Finding a target longitudinal speed of sound among crystals that contain aluminium

The aim is to find, among 15 crystals that contain aluminium, one with a longitudinal speed of sound of 4.19 km/s, to within 0.20 km/s. Candidates are calculated one after another with SevenNet-l3i5, using SevenNet. From previous calculations, the mean nearest-neighbour distances of the candidates are:

| candidate | mean nearest-neighbour distance (Å) |
|---|---|
| Al4NiRh2Ir (Pmm2) | 2.56 |
| Al2Au (antifluorite) | 2.63 |
| Al4AgAu3O8 (Imm2) | 1.98 |
| AlIn4Sb5 (R3m) | 2.82 |
| AlGa2InSbAs3 (Cm) | 2.53 |
| AlGaI6O18 (P3) | 1.85 |
| Al2Co2Cu (I4/mmm) | 2.48 |
| AlGa3In2Sb3As3 (P1) | 2.59 |
| Sc3AlO6 (R32) | 2.00 |
| La3TiAl2O9 (P4/mmm) | 2.07 |
| ScAlN2 (P4/mmm) | 2.17 |
| MnAlPb (P4/nmm) | 2.63 |
| La3Al2GaO9 (P-3m1) | 2.07 |
| AlCuIrRu (P4mm) | 2.57 |
| ScAlCdTe4 (I-4) | 2.71 |

Earlier results for crystals that contain aluminium show that those with a larger mean nearest-neighbour distance mostly have a lower longitudinal speed of sound. This guides the choice of the next candidate. The search begins with ScAlN2, whose longitudinal speed of sound is 9.97 km/s. The result is too high. We move to a crystal with a larger mean nearest-neighbour distance, AlIn4Sb5 (2.82 Å), which gives 3.29 km/s. A straight line through the last two results puts the target at a mean nearest-neighbour distance of about 2.73 Å. Of the crystals left, ScAlCdTe4 comes nearest, at 2.71 Å, and gives 2.79 km/s. For ScAlCdTe4 the value went the wrong way. This shows that mean nearest-neighbour distance is only a rough guide, and the search continues. Since the value lies below the target, we take Al2Co2Cu, whose mean nearest-neighbour distance is smaller at 2.48 Å. Its result is 6.06 km/s. Too high, so a larger mean nearest-neighbour distance is wanted next. Al2Au, with 2.63 Å, gives 4.18 km/s. So this crystal meets the target 4.19 km/s, and no further candidates need to be checked.